## Matching a required band gap within a set of crystals that contain tantalum

Among 10 crystals that contain tantalum, one is sought whose band gap equals 2.87 eV within 0.10 eV. The candidates are calculated one after the other with r2SCAN+D3(BJ) in the unnamed code. Prior to the calculations, each crystal structure had been relaxed with PBE. The following table gives the mean atomic mass of all candidates, as known beforehand.

\begin{tabular}{lrr}
\hline
candidate & structure & mean atomic mass (u) \\
\hline
Ta2NbPO10 & Amm2 & 46.13 \\
TaNbO4 & Cmmm & 56.31 \\
Ta2NbBiO10 & Amm2 & 58.84 \\
Ta2NbVO10 & Amm2 & 47.55 \\
HfTa2Mo2C5 & C2/m & 79.23 \\
Ta2NbSbO10 & Amm2 & 52.61 \\
Sc2Ta2GaAs & F222 & 99.41 \\
Ta7NbC8 & C2/m & 90.98 \\
Ta2NbAsO10 & Amm2 & 49.27 \\
Ta2O5 & Pmmn & 63.13 \\
\hline
\end{tabular}

Among crystals that contain tantalum, the band gap has in earlier results mostly fallen as the mean atomic mass rises, and the search is guided accordingly.

Starting with HfTa2Mo2C5, the calculated band gap is 0.00 eV.

The result lies below the target. The next choice is therefore Ta2NbPO10, whose mean atomic mass of 46.13 u is lower. Its result is 3.64 eV.

The last two results suggest, by a linear estimate, a mean atomic mass of about 53.13 u. Ta2NbSbO10 is closest among those left, at 52.61 u. It yields 3.35 eV.

A straight line through the last two results puts the target at a mean atomic mass of about 63.34 u. Of the crystals left, Ta2O5 comes nearest, with 63.13 u. It gives 2.83 eV.

As this agrees with the target value of 2.87 eV within the tolerance, this crystal is the one sought.